To find the biaxial strain in the (001) plane that brings the in-plane stress of Mg2GeO4 (I-42d) to -1.91 GPa (tolerance 0.40 GPa), we ran a series of PET-MAD-S 1.6 calculations in UPET. Within this study, runs can be made at -3, -1.5, +1.5 and +3 % and at no other setting.

We started at -3 %, which gives -3.24 GPa. At this stage the result was too low. It is known that more stretching needs more tensile stress, so -1.5 % was chosen next, giving -1.80 GPa. The result agrees with the target of -1.91 GPa within the tolerance, so the search stopped here. Exactly -1.91 GPa would follow at approximately -1.61 %, as interpolated between the runs.